### Which of the crystals that contain silicon has the wanted band gap

The task: among 11 crystals that contain silicon, find one with a band gap of 5.7 eV, within 0.2 eV. Each candidate is calculated in turn with mBJ in VASP. The geometry was not relaxed here. That step used PBE beforehand.

Known beforehand is the mean atomic mass of each candidate:

| candidate | mean atomic mass (u) |
|---|---|
| Cu2HgSiSe4 (I-4) | 84 |
| Si3Ge4Sn (Amm2) | 62 |
| Hf2SiN4 (Cc) | 63 |
| ZrSi2O6 (C222) | 27 |
| SnSiO4 (P6_3) | 35 |
| Si7Ge (I-42m) | 34 |
| Mg4SiGe2SnN8 (P1) | 31 |
| Zr3Si2GeN8 (Pm) | 37 |
| Zr2SiGeO8 (Cmm2) | 34 |
| ZrSiN2O (Cc) | 33 |
| Si3N4 (P6_3/m) | 20 |

Among crystals that contain silicon, a higher mean atomic mass mostly goes with a smaller band gap. Earlier results show this. We use it to pick the next candidate.

Candidate one is Zr2SiGeO8. Its calculated band gap is 3.9 eV. This falls short. A lower mean atomic mass should help, so Si3N4 is tried. Its mean atomic mass is 20 u, its result 5.7 eV. The result matches 5.7 eV within the tolerance. The search among the crystals stops here.